Here is a search problem. For ZnS (P6_3mc), at which biaxial strain in the (0001) plane does the c-axis lattice thermal conductivity at 300 K come to 18 W/(m K) within 1 W/(m K)? The runs use PBEsol in VASP. Keep in mind that results can be obtained for 0, +1.2, +2.4 and +3.6 % only, so those are the settings we can check.

Run one is at +2.4 % and yields 24 W/(m K). That is too high. From one run we cannot tell which way to go, so we try +1.2 % next. It gives 29 W/(m K). A linear estimate from the last two runs puts the target at roughly +3.8 %. The nearest setting we can use is +3.6 %, which gives 18 W/(m K). We are within the tolerance now, and the search stops.